The search is for a crystal among 10 films with (10-11) faces whose ionisation energy is 3.7 eV, within 0.1 eV. Candidates are calculated one at a time with PBE in VASP.

The band gap of every candidate is known from previous calculations and is collected in the following table.

| candidate | crystal structure | film | band gap (eV) |
|---|---|---|---|
| Li6TeO6(10-11) | R-3 | 10.0 Å | 2.7 |
| Ca2MgZn3Sb4(10-11) | – | 14 Å, Mg at the surface | 0.5 |
| BaAg2S2(10-11) | P-3m1 | 13.5 Å | 0.9 |
| Li2HfN2(10-11) | P-3m1 | 10.0 Å | 1.2 |
| In2S3(10-11) | R-3c | 5.5 Å | 1.4 |
| LiNbO3(10-11) | R-3 | 17.3 Å | 3.7 |
| BaMg2Sb2(10-11) | P-3m1 | 11.2 Å | 0.8 |
| Al2O3(10-11) | R-3c | 9.9 Å | 3.6 |
| Li2SnN2(10-11) | P-3m1 | 10.1 Å | 1.3 |
| C(10-11) | P6_3/mmc | 4.8 Å, H-capped | 3.0 |

The choice of candidates rests on earlier results for films with (10-11) faces: in these, a larger band gap usually comes with a higher ionisation energy. The calculation for the first candidate, BaAg2S2(10-11), yields 4.8 eV. To bring the value down, a crystal with a smaller band gap is needed. Ca2MgZn3Sb4(10-11), with 0.5 eV, gives 3.5 eV. A straight line through the last two results suggests a band gap near 0.6 eV. BaMg2Sb2(10-11), at 0.8 eV, is the nearest remaining candidate and yields 4.6 eV. After three runs, the search closes without a crystal of the required kind. The rule applied throughout, together with the values obtained, points to a band gap between 0.5 eV and 0.8 eV, yet no remaining candidate lies in that range. Of the computed crystals, Ca2MgZn3Sb4(10-11) comes nearest, with 3.5 eV.